Calculations with PBEsol, carried out in VASP 6.6.1, were used to determine the share of Ni replaced by Co at which the formation energy of GdNi5 (P6/mmm) equals −0.103 eV/atom within 0.010 eV/atom. The search is restricted to the computed settings, namely 0, 20, 60, 80 and 100 %.

At 0 %, the initial calculation yields −0.315 eV/atom.

A value that is too low at the outermost setting leaves only one direction open. This was the outcome of the first run, and the search continued with 20 %, which gave −0.252 eV/atom.

A straight line through the last two runs reaches the target at about 67 %. The nearest available setting is 60 %, which gives −0.134 eV/atom.

The last step moved in the right direction but not far enough. The next run, at 80 %, gives −0.107 eV/atom.

This is within the tolerance, and the search ends here.